Picking from sheets that contain tungsten the crystal closest to a target ionisation energy

Which of these 13 sheets that contain tungsten has an ionisation energy of 5.4 eV, within 0.1 eV? We find out by calculating one candidate after another with rev-vdW-DF2 in CP2K. Known mean nearest-neighbour distances of the candidates, from earlier calculations:

| candidate | form | mean nearest-neighbour distance (Å) |
|---|---|---|
| WMoSe3S | 2 layers | 2.4786 |
| WSeS | 3 layers | 2.4597 |
| WTe2 | turned 180°, Te over Te | 2.7565 |
| WS2 | turned 180°, S over W | 2.4184 |
| WMoS4 | 2 layers | 2.4103 |
| WSe2 | single layer | 2.5513 |
| W2Te3S | single layer | 2.5795 |
| WO2 | single layer | 2.0412 |
| WMoTe4 | 3 layers | 2.7549 |
| WTeSe | single layer | 2.6280 |
| WMoTe3S | single layer | 2.5928 |
| Cu2WS4 | single layer | 2.2717 |
| W2MoSe2S4 | single layer | 2.4406 |

Earlier results on sheets that contain tungsten link the two properties. Where the mean nearest-neighbour distance is larger, the ionisation energy is mostly lower, and this guides which candidate to try.

We start with WTeSe, which gives 4.9 eV. Below target. Next is WSeS, with a smaller mean nearest-neighbour distance of 2.4597 Å. Result: 5.1 eV. Join the last two results with a straight line and the target falls at a mean nearest-neighbour distance near 2.2072 Å. We take Cu2WS4, with 2.2717 Å, and get 5.8 eV. A straight line through the last two results puts the target at a mean nearest-neighbour distance of about 2.3791 Å. Of the candidates left, WMoS4 comes nearest, at 2.4103 Å, and gives 5.4 eV. That fits, so the search stops with this crystal after four runs.